## A worked search: the band gap of crystals with the half-Heusler structure

In this example we had 12 crystals with the half-Heusler structure and wanted to find one with a band gap of 0.330 eV, within 0.040 eV. We calculated the band gap with PBEsol in VASP, one candidate at a time. Earlier calculations had given us the formation energy for each candidate. The table below lists them.

```json
[
  {"candidate": "ScNiAs", "formation energy (eV/atom)": -1.03},
  {"candidate": "CuSiC", "formation energy (eV/atom)": 1.34},
  {"candidate": "CaMgGe", "formation energy (eV/atom)": -0.51},
  {"candidate": "NbRuSb", "formation energy (eV/atom)": -0.42},
  {"candidate": "TaIrSi", "formation energy (eV/atom)": -0.74},
  {"candidate": "NaSrP", "formation energy (eV/atom)": -0.79},
  {"candidate": "InCuPt", "formation energy (eV/atom)": -0.09},
  {"candidate": "LuCdSn", "formation energy (eV/atom)": -0.17},
  {"candidate": "NbFeSb", "formation energy (eV/atom)": -0.42},
  {"candidate": "TiIrAs", "formation energy (eV/atom)": -0.84},
  {"candidate": "NbCoSb", "formation energy (eV/atom)": 0.52},
  {"candidate": "InAgAu", "formation energy (eV/atom)": -0.06}
]
```

We used a trend seen in earlier results for crystals with the half-Heusler structure: those with a higher formation energy mostly had a smaller band gap. This guided which candidate we picked.

1. We began with TaIrSi and obtained a band gap of 0.756 eV.
2. The result was above the target. We therefore picked LuCdSn, with a higher formation energy of -0.17 eV/atom, and got 0.000 eV.
3. The last value was too low, so we looked for a lower formation energy. With -0.51 eV/atom, CaMgGe fit, and it gave 0.662 eV.
4. Since the value was too high, the next candidate needed a higher formation energy. We took NbRuSb (-0.42 eV/atom), which gave 0.321 eV.

That was close enough, and we had found the crystal we were after.